We seek the pressure at which TaBrN (Cmmm) has a lattice parameter a of 6.646 Å, to within 0.010 Å, and determine it with SevenNet-0 calculations in SevenNet 0.13.0. Calculations are available only at the following settings: 0, 4, 8 and 16 GPa.

At 0 GPa, the starting point, the result is 6.705 Å.

The value so far is too high. Since pressure usually shortens the lattice parameters, the next setting lies on the side that corrects this, and it is 8 GPa. It gives 6.598 Å.

A linear estimate from the last two runs places the target near 4.4 GPa. We take the nearest available setting, 4 GPa, and obtain 6.647 Å.

That is within the tolerance, and the search stops here.

Taken together, the runs just described form the sequence shown in the table below.

```
pressure (GPa),a (Å)
0,6.705
8,6.598
4,6.647
```